The aim is to find which of 14 crystals of space group P4mm has a Debye temperature of 410.4 K, to within 10.0 K. The Debye temperature is calculated for one candidate at a time with PET-OMat-S in UPET. The mean atomic mass of each candidate is already known and is listed below.

| candidate | mean atomic mass (u) |
|---|---|
| VCr2WN2 | 61 |
| Ti2TaWN2 | 81 |
| W2Mo2Si7Ge | 69 |
| FeCo3Ni3Pd | 64 |
| Ni2Pt2SiGe | 101 |
| Ti3TaNb4Ru8 | 94 |
| Fe2Co3Au3 | 110 |
| MnFeNi2 | 57 |
| Ti5Co11 | 55 |
| CsRbICl | 95 |
| Ni2Ir2SiGe | 100 |
| Al3CoNiPt | 66 |
| TiTaCoRu | 97 |
| NbAlRhRu | 81 |

Candidates are picked using a trend seen in earlier results for crystals of space group P4mm, where a higher mean atomic mass mostly goes with a lower Debye temperature.

The first candidate is Ni2Ir2SiGe, with a Debye temperature of 328.9 K. The result falls short of the target, so a crystal with a lower mean atomic mass is needed. Ti3TaNb4Ru8, with 94 u, gives 369.7 K. Since this lies below the target, the next candidate is Ti2TaWN2, with a lower mean atomic mass of 81 u. It gives 417.4 K. The search is complete after three runs, as this is the crystal sought.